This entry searches 9 films that contain tungsten for one with a work function of 4.659 eV, allowing 0.020 eV. I calculate candidates in turn with r2SCAN, using GPAW 26.7.0. Earlier calculations already give the mean nearest-neighbour distance for every candidate. These values are collected in the following table.

| candidate | crystal structure | film | mean nearest-neighbour distance (Å) |
|---|---|---|---|
| WMoSi4(100) | Cmmm | 9.0 Å | 2.53 |
| WMo(010) | Cmme | 8.9 Å | 2.67 |
| ReW3(010) | Immm | 8.9 Å | 2.66 |
| VWSi2Ge2(110) | P4/mmm | 9.1 Å | 2.54 |
| W2Si3Ge(010) | Amm2 | 9.1 Å | 2.52 |
| W2MoSi6(001) | C222 | 13.2 Å | 2.50 |
| NbW(010) | Cmmm | 11.3 Å | 2.75 |
| WMo2(0001) | CdI2 type | 10.9 Å | 2.60 |
| WMoSi3Ge(010) | Amm2 | 4.6 Å | 2.52 |

For films that contain tungsten, earlier results suggest that a larger mean nearest-neighbour distance mostly goes with a larger work function, and the choice of candidates follows this. W2MoSi6(001) is calculated first and gives 4.198 eV. The value falls short, so I move to WMo2(0001), where the mean nearest-neighbour distance is larger (2.60 Å). It gives 3.995 eV. The result for WMo2(0001) moved away from the target, against the rule of thumb, so mean nearest-neighbour distance is not all that matters. The search continues. Since the value is too low, a larger mean nearest-neighbour distance is needed. NbW(010) has 2.75 Å and gives 4.660 eV. The search is complete after three runs, since this crystal is the one that was looked for.